### Which pressure gives Hg2TeSe (R3m) the wanted maximum zone-centre phonon frequency without LO shift

The maximum zone-centre phonon frequency without LO shift of Hg2TeSe (R3m) depends on the pressure. Which pressure gives 190 cm⁻¹, within 2 cm⁻¹? PBEsol calculations in VASP are used to find out. Runs are available only at 0, 1.5, 3 and 6 GPa.

The first run is at 0 GPa. It gives 160 cm⁻¹.

The first run used the setting at the end of the range, and its value was too low. Only settings on one side remain. The next run uses 1.5 GPa and gives 169 cm⁻¹.

The last two runs, joined by a straight line, point to about 5.0 GPa. The closest available setting is 6 GPa, which gives 190 cm⁻¹.

This is within the tolerance. The search ends.